**Selection among crystals that contain antimony by Debye temperature**

Which of the 9 crystals that contain antimony has a Debye temperature of 330.0 K, to within 6.0 K? Calculations with MACE-MPA-0 in MACE answer this, taking one candidate at a time. The mean atomic mass of each candidate, known beforehand, is given in the table.

\begin{tabular}{lrr}
\hline
candidate & structure & mean atomic mass (u) \\
\hline
In2Ni2SnSb & P-4m2 & 97.9 \\
Ga2InSbAs2 & P3m1 & 87.6 \\
Sc3Sb2S & P-3m1 & 68.4 \\
Ga6Sb2AsP3 & Pm & 69.1 \\
Ga2In3Sb5 & R3m & 109.3 \\
AlGa2InSb4 & Pmm2 & 96.0 \\
ScSbO4 & Cmmm & 38.5 \\
In4Sb3P & Amm2 & 106.9 \\
In4BiSbP2 & R3m & 106.5 \\
\hline
\end{tabular}

The choice is guided by earlier results for crystals that contain antimony, in which a higher mean atomic mass was mostly accompanied by a lower Debye temperature.

Run 1: AlGa2InSb4, 224.0 K.

The result falls short of the target. The next candidate has a lower mean atomic mass: Ga6Sb2AsP3 (69.1 u), giving 302.6 K.

The value is below the target, which calls for a lower mean atomic mass. Sc3Sb2S, at 68.4 u, gives 333.0 K.

With this result the crystal matches the target of 330.0 K within the tolerance, and the search stops.